The question is which biaxial strain in the (0001) plane gives AlGaIn2N4 (P3m1) a band gap of 0.473 eV, to within 0.005 eV, and it is answered by PBEsol calculations in Quantum ESPRESSO. Here the available settings are -1.6, -0.8, 0, +0.8 and +1.6 %, and results exist for no others.

The first run, at 0 %, gives 0.453 eV. Since the result is too low and a single point gives no direction, a second run at +0.8 % is needed. It yields 0.475 eV. This meets the target of 0.473 eV within the tolerance, which ends the search.